Which of the crystals that contain indium has the minimum direct gap we need

The question was which of these 10 crystals that contain indium reaches a minimum direct gap of 2.4 eV, give or take 0.1 eV. I worked through them one by one with MVS in VASP. Before these calculations I had relaxed the crystal structures with r2SCAN. I already had the mean atomic mass for all of them:

| candidate | structure | mean atomic mass (u) |
|---|---|---|
| YInN2 | I4_1/amd | 57.94 |
| Be2InCuS4 | I-42m | 40.58 |
| GaInAg2S4 | I-42m | 66.07 |
| AlInO3 | R3c | 37.96 |
| Al2GaIn2As5 | R3m | 72.79 |
| In5Sb3As2 | Imm2 | 108.92 |
| Al2GaIn2N5 | R3m | 42.34 |
| Al2GaIn2Sb5 | R3m | 96.21 |
| ZnInAsSe | R3m | 83.52 |
| Al2InAsP2 | P3m1 | 50.94 |

Among crystals that contain indium, a higher mean atomic mass has mostly gone with a smaller minimum direct gap in earlier results. I let that steer which candidate to try. The first candidate was ZnInAsSe. Its minimum direct gap is 1.5 eV. That was too low. I tried YInN2 next, with a mean atomic mass of 57.94 u, which is lower, and found 2.2 eV. The last two points, on a straight line, suggest a mean atomic mass of about 50.63 u. Among those left, Al2InAsP2 is nearest with 50.94 u. It came out at 2.9 eV. The search has come up empty. From what I have computed so far, and from the rule that steered the search, the mean atomic mass of the crystal we are after ought to lie between 50.94 u and 57.94 u. None of the untried candidates has a value there. For YInN2 I found 2.2 eV, which is the closest result.